Adjusting thickness of a film with (11-20) faces to set the band gap of AlBP2 (P3m1)

The aim was a band gap of 0.674 eV for AlBP2 (P3m1), with a tolerance of 0.040 eV, reached by varying the thickness of a film with (11-20) faces. All runs were done in GPAW at the PBEsol level. Runs were available for 3.5, 7, 10.5 and 13.9 Å, and only for these.

The search began at 7 Å, which gave 1.110 eV. The value was above the target. With one run only the direction was unknown, so 3.5 Å was tried next, giving 1.126 eV. The previous step led away from the target, so a run at 10.5 Å, on the opposite side, followed, giving 0.648 eV. The search ended here, since the result was within the tolerance.